### Screening crystals that contain titanium by band gap

We search 11 crystals that contain titanium for a band gap of 3.50 eV within 0.09 eV, computing one candidate at a time with G0W0@PBE in VASP. Before these calculations, another method, PBEsol, relaxed the structures. For each candidate you already know the mean atomic mass, as listed here.

| candidate | structure | mean atomic mass (u) |
|---|---|---|
| BaSrHfTiO6 | Pmm2 | 54.73 |
| TiSiO4 | F-43m | 23.32 |
| BaSrTi2O6 | Pmm2 | 41.67 |
| Rb2TiCl6 | Fm-3m | 47.94 |
| Sc2Ti2O7 | C2/m | 27.06 |
| PbTiO3 | Amm2 | 60.61 |
| TiGeSn2O8 | P-1 | 40.49 |
| BaSrTi2O6 | Pm | 41.67 |
| RbLaTiO4 | I4mm | 48.03 |
| TiSi2GeN4O2 | P1 | 26.47 |
| BaMgHfTiO6 | F-43m | 48.40 |

Earlier results for crystals that contain titanium show that a higher mean atomic mass mostly goes with a smaller band gap. We use this to choose the next candidate.

The search begins with TiSi2GeN4O2. The calculation yields a band gap of 4.76 eV. The value is too high. Next is TiGeSn2O8, whose mean atomic mass of 40.49 u is higher, and the result is 3.64 eV. That is too high, so the next candidate has a higher mean atomic mass: BaSrTi2O6 (Pm), with 41.67 u. It gives 3.57 eV. That matches the target of 3.50 eV, and the search ends after three runs.